The task is to find, among 11 single layers that contain sulfur, a crystal with an effective electron mass of 0.16 mₑ. The tolerance is 0.03 mₑ. The calculations use PBEsol in VASP 6.6.1, one candidate at a time. The minimum direct gap of every candidate is known from earlier calculations. It is shown below.

```
candidate  minimum direct gap (eV)
NbS2Br2                      1.591
Mo3Se2S4                     1.737
GeSnBi4S8                    0.872
CdS                          2.165
Hf2SnS6                      1.529
NbS2I2                       1.516
GeSnSb4S8                    0.683
Ga4TeSe2S                    1.405
CdBiS2Cl                     1.260
NbS2Cl2                      1.637
SrBiS2F                      0.783
```

Among single layers that contain sulfur, a larger minimum direct gap mostly goes with a larger effective electron mass. Earlier results show this. We use it to choose the next candidate. The first candidate is Mo3Se2S4. Its effective electron mass comes out at 0.50 mₑ. Since the result is too high, the next candidate has a smaller minimum direct gap. It is CdBiS2Cl, whose minimum direct gap is 1.260 eV. The calculation gives 0.20 mₑ. The value lies above the target. So the next candidate should have a smaller minimum direct gap. We take GeSnBi4S8, whose minimum direct gap is 0.872 eV. The result is 0.15 mₑ. The value meets the target of 0.16 mₑ. The search ends with this crystal.